### Searching carbon-doped crystals for a chosen gap between filled and empty levels

We're looking among 14 carbon-doped crystals for one with a gap between filled and empty levels of 0.294 eV, give or take 0.070 eV. Each candidate is calculated with r2SCAN+rVV10 in the unnamed code, one after the other. Each candidate's change in volume per atom is already known from earlier calculations, and the table shows them.

| candidate | crystal structure | defect | change in volume (%) |
|---|---|---|---|
| Si5GeN8 | Pm | C-doped, cell of 42 atoms | 0.9 |
| ZrSiO4 | I4_1/amd | C-doped, cell of 36 atoms | 1.3 |
| GaSb | zinc blende | C-doped, cell of 32 atoms | −2.6 |
| MoS2 | P6_3/mmc | C-doped, cell of 24 atoms | −0.5 |
| GaAlN2 | P3m1 | C-doped, cell of 48 atoms | 0.5 |
| ZrP2S6 | P4_2/m | C-doped, cell of 36 atoms | −3.1 |
| SnS2 | Fd-3m | C-doped, cell of 24 atoms | −0.5 |
| AlGa5P3N3 | P3m1 | C-doped, cell of 48 atoms | −0.3 |
| InSe | P-6m2 | C-doped, cell of 32 atoms | −2.5 |
| Si3N4 | P6_3/m | C-doped, cell of 42 atoms | 1.0 |
| GaIn3AsN3 | Cm | C-doped, +1% biaxial strain in the (11-20) plane, cell of 32 atoms | 0.1 |
| SrTiO3 | cubic perovskite | C-doped, cell of 40 atoms | 1.4 |
| CdSiN2 | Pna2_1 | C-doped, cell of 32 atoms | 1.0 |
| Li2MnN2 | P-3m1 | C-doped, cell of 45 atoms | 0.7 |

For carbon-doped crystals, the change in volume per atom and the gap between filled and empty levels have mostly risen together in earlier results: a larger change in volume per atom, a larger gap between filled and empty levels. That tells us where to look next. So we try C-doped Si5GeN8 first, and the gap between filled and empty levels is 1.298 eV. The value is above the target, so we move to C-doped InSe, with its smaller change in volume per atom of −2.5 %. It gives 0.318 eV. That meets the target of 0.294 eV within the tolerance, so this crystal is the answer. The search took two runs.